The task is to find, among 12 films that contain silver, one with an electron affinity of 2.7 eV, to within 0.1 eV. Each candidate needs its own r2SCAN calculation in GPAW. Previous calculations supply the band gap of all candidates, listed below.

| candidate | crystal structure | film | band gap (eV) |
|---|---|---|---|
| Ag2O(111) | Pn-3m | 8.1 Å | 0.7 |
| Ag4TeSe(010) | Pc | 8.7 Å | 0.8 |
| InAgSe2(11-20) | R-3m | 3.9 Å | 2.7 |
| BaAg2SnS4(010) | I222 | 3.6 Å | 2.4 |
| CaAgAs(11-20) | P6_3/mmc | 4.4 Å | 0.7 |
| Ag2CO3(001) | P2_1/m | 14.8 Å | 1.1 |
| KAgBr2(10-10) | P-3m1 | 3.7 Å | 2.9 |
| CsAg2I3(001) | – | 12 Å, Ag at the surface | 1.3 |
| GaAgSe2(110) | I-42d | 8.4 Å | 1.8 |
| AgCl(001) | rock salt | 13.6 Å | 1.5 |
| NaAgCl2(001) | – | 11 Å, Na at the surface | 2.3 |
| Ag2S(010) | Cmcm | 10.4 Å | 1.7 |

Earlier results for films that contain silver show that a larger band gap mostly goes with a smaller electron affinity. We use this to choose the next candidate.

First you compute BaAg2SnS4(010) and get 3.7 eV.

Too high, so you choose KAgBr2(10-10), whose band gap is larger at 2.9 eV. The calculation gives 2.7 eV.

The value is close enough to 2.7 eV, so this crystal is the answer.